Which of 9 crystals that contain barium has a volume per atom of 23.26 Å³, within 0.70 Å³? To answer this, I calculated the volume per atom of one candidate after another with PBE in VASP. The table below gives the known mean atomic mass for every candidate.

| candidate | structure | mean atomic mass (u) |
|---|---|---|
| BaSrInBiSe6 | F-43m | 102.3 |
| Ba3SrMn4O12 | P-3m1 | 45.6 |
| Ba2ZnCoP3 | C2/m | 70.3 |
| BaMgF4 | Pmn2_1 | 39.6 |
| Ba3HfTi2O9 | P4mm | 55.3 |
| BaLi2SnSe4 | P-42c | 73.2 |
| BaSc2TiO6 | R32 | 37.1 |
| BaSrHf2O6 | Cmmm | 67.8 |
| Ba2NaLiSb2 | P-62m | 91.4 |

Among crystals that contain barium, a higher mean atomic mass has mostly gone with a larger volume per atom in earlier results, and I chose candidates accordingly.

For the first candidate, Ba3HfTi2O9, the calculation gives 13.79 Å³. Since the result falls short of the target, the next candidate has a higher mean atomic mass. I took BaLi2SnSe4 (73.2 u) and obtained 28.78 Å³. Drawing a straight line through the two most recent results gives a mean atomic mass of roughly 66.6 u. I therefore calculated BaSrHf2O6 (67.8 u), the nearest candidate left, and obtained 14.47 Å³. Linearly, the last two results suggest a mean atomic mass of roughly 71.1 u. The nearest remaining candidate, Ba2ZnCoP3 (70.3 u), gives 23.18 Å³. That is within the tolerance of the target, and I stopped the search at this crystal.